Among 14 crystals that contain antimony, one is sought whose volume per atom lies within 0.60 Å³ of 32.93 Å³. The volume per atom is obtained candidate by candidate from vdW-DF-cx calculations in SIESTA.

The candidates and their known mean atomic masses are listed here.

| candidate | mean atomic mass (u) |
|---|---|
| Ga2In2SbP3 (Amm2) | 73.0 |
| Al3SbAs2 (P3m1) | 58.8 |
| AgSbCl4 (C2/m) | 61.9 |
| NbSbCl (P3m1) | 83.4 |
| Al2In4Sb2AsP3 (Cm) | 77.1 |
| In4Sb3P (Amm2) | 106.9 |
| B4SbAs2P (R3m) | 43.2 |
| Al2SbAs (P-4m2) | 62.7 |
| Sb2Te3 (R-3m) | 125.3 |
| Ga2In2Sb3As (Cm) | 101.2 |
| InBSbN (R3m) | 65.3 |
| AlHgSbSe (R3m) | 107.1 |
| AlBSb2 (P-4m2) | 70.3 |
| NaLi2Sb (Heusler) | 39.7 |

In earlier results for crystals that contain antimony, those with a higher mean atomic mass have mostly shown a larger volume per atom. The search makes use of this. The search begins with Ga2In2SbP3, which gives 25.50 Å³. The result falls short of the target. The next candidate is therefore In4Sb3P, whose mean atomic mass is higher at 106.9 u, and it yields 33.12 Å³. With the target of 32.93 Å³ met within the tolerance, the search ends here, after two runs, with this crystal.